Which of 12 crystals that contain titanium reaches a mean nearest-neighbour distance of 2.499 Å, within 0.020 Å, is settled by calculation. With PBE+D3(BJ) in the unnamed code, the candidates are treated one at a time.

The mean atomic mass is already known for all candidates. It is listed in the following table.

| candidate | mean atomic mass (u) |
|---|---|
| TiSi4Sn3S16 (I-4m2) | 43 |
| Ti3Si4SnS16 (I-4m2) | 37 |
| MgTiP2Te6 (C2) | 90 |
| TiNbW2Se4S4 (P-6m2) | 79 |
| TiSnTe4 (P2/m) | 113 |
| TiSnSe4 (P2/m) | 80 |
| Ti2Br3Cl3 (R3) | 55 |
| TiPt3Se7S (Pm) | 101 |
| HfTiSe2S2 (P2/m) | 75 |
| TiSnS4 (P2/m) | 49 |
| ZrTiTe4 (P2/m) | 108 |
| Ti5Se3S7 (P3m1) | 47 |

Earlier results for crystals that contain titanium show that those with a higher mean atomic mass mostly have a larger mean nearest-neighbour distance. This guides the choice of the next candidate.

For Ti5Se3S7, the first candidate, the calculation gives a mean nearest-neighbour distance of 2.444 Å. Too low. Following the rule of thumb, we choose Ti2Br3Cl3, whose mean atomic mass of 55 u is higher, and find 2.475 Å. Since the value is too low, the next candidate is HfTiSe2S2, with a higher mean atomic mass of 75 u. Its result is 2.498 Å. Since the result is within the tolerance, the search has found its crystal.